Searching crystals that contain indium for a chosen effective hole mass

Among 11 crystals that contain indium, one with an effective hole mass of 0.10 mₑ is sought. The tolerance is 0.02 mₑ. Calculations run one by one with VASP 6.6.1 and r2SCAN. Before these calculations, all structures were relaxed with PBE.

The following table shows the band gap for each candidate. The values come from earlier calculations.

```
candidate    structure  band gap (eV)
Al3GaInN5          R3m            1.6
Ga2In3AsP4         R3m            0.7
AlIn5N6           P31m            0.5
AlGaInP3          P3m1            1.4
AlInP2             R3m            1.7
YInN2           P4/nmm            1.1
Al2GaIn2Sb5         Cm            0.5
AlGaIn2O6        P-6m2            2.2
Al3Ga2InSb6         C2            0.7
YSc2Al2InN6         C2            1.9
ScAlInN3          Imm2            2.3
```

Earlier results for crystals that contain indium show a trend. Those with a larger band gap mostly have a larger effective hole mass. This guides the choice of candidate.

The search starts with Al3GaInN5. The result is 0.72 mₑ. This is above the target. The next candidate should have a smaller band gap. The choice is Al3Ga2InSb6 (0.7 eV), which gives 0.11 mₑ. This is the crystal sought. The search stops after two runs.